## Screening crystals of space group P-6m2 that contain cobalt for a specified formation energy

Calculations with PBE in Quantum ESPRESSO 7.5 were used to find, among 11 crystals of space group P-6m2 that contain cobalt, one whose formation energy is −0.074 eV/atom, within 0.010 eV/atom. One candidate was calculated at a time. Listed below is the mean nearest-neighbour distance of each candidate, taken from earlier calculations.

| candidate | mean nearest-neighbour distance (Å) |
|---|---|
| CoCuAg2 | 2.752 |
| AlCo2Ag | 2.538 |
| Co2SeS | 2.370 |
| Co3Mo | 2.501 |
| CoRu2Mo | 2.613 |
| Co2NiRu | 2.511 |
| CoCu6Pt | 2.566 |
| AlCo3 | 2.469 |
| Co3Ru | 2.505 |
| TiCo6Mo | 2.468 |
| FeCo3 | 2.479 |

Among crystals of space group P-6m2 that contain cobalt, earlier results indicate that the formation energy is mostly higher where the mean nearest-neighbour distance is larger. This served as a guide in the search. The first calculation was done for Co3Mo and gave a formation energy of 0.185 eV/atom. To bring the result down, Co2SeS was taken next, as its mean nearest-neighbour distance of 2.370 Å is smaller. It gave −0.158 eV/atom. Too low a result was obtained, and the next candidate, TiCo6Mo, was picked for its larger mean nearest-neighbour distance of 2.468 Å. Its result is −0.132 eV/atom. Too low, so the search moved to a larger mean nearest-neighbour distance, choosing FeCo3 at 2.479 Å. It gave 0.047 eV/atom. The result exceeded the target, and AlCo3, whose mean nearest-neighbour distance was 2.469 Å, was chosen for its smaller mean nearest-neighbour distance. It gave −0.078 eV/atom. The target of −0.074 eV/atom is met within the tolerance, so this crystal is the one that was sought.